Finding the biaxial strain in the (001) plane that gives SrZr2PbO6 (I-42m) a chosen in-plane stress

The task is to find the biaxial strain in the (001) plane at which SrZr2PbO6 (I-42m) has an in-plane stress of -8.701 GPa, within 0.800 GPa. Calculations with PBEsol, run in the unnamed plane-wave code, provide the answer. The available runs cover -3, -1.5, +1.5 and +3 % and nothing in between.

At +1.5 %, the first calculation yields 3.988 GPa. The value so far is too high. Since more stretching needs more tensile stress, the next setting to try is -1.5 %, which gives -4.310 GPa. The last two results, joined by a straight line, suggest about -3.1 %. At -3 %, the nearest setting on offer, the value is -9.014 GPa. This lies close enough to the target to end the search.